Which of 12 crystals of space group Pmm2 that contain carbon has a mean nearest-neighbour distance of 2.06 Å, within 0.02 Å? I calculated the mean nearest-neighbour distance for one candidate at a time, using PET-OMat-S in UPET.

For every candidate, the mean atomic mass is known in advance:

```
candidate   mean atomic mass (u)
Ta3Nb3C2N4                  75.1
GaC2N                       26.9
ZrSi5Ge2C4                  35.4
TiSiSnC                     51.7
NbWCN                       75.7
Si3Sn4C                     71.4
TiGeSnC                     62.8
Si3Ge3PbC                   65.2
VWC2                        64.7
MgGaB2C2                    23.3
Na2Zn2TeC                   52.7
MoGeSnC                     74.8
```

Earlier results for crystals of space group Pmm2 that contain carbon point to a rule that holds for most of them: a higher mean atomic mass goes with a larger mean nearest-neighbour distance. The candidates were picked on that basis.

I started with VWC2. Its mean nearest-neighbour distance comes out as 2.15 Å.

Since the value is too high, the next choice is Na2Zn2TeC, whose mean atomic mass is lower at 52.7 u. The result is 2.41 Å.

Against the rule of thumb, Na2Zn2TeC moved the value away from the target. The mean atomic mass evidently does not decide alone. I continued from there. Since the value is too high, the next choice is MgGaB2C2, whose mean atomic mass is lower at 23.3 u. The result is 1.87 Å.

A straight line through the last two results puts the target at a mean atomic mass of about 33.6 u. Of those left, ZrSi5Ge2C4 comes nearest (35.4 u), and it gives 2.05 Å.

This is the crystal in question. The search is finished after four runs.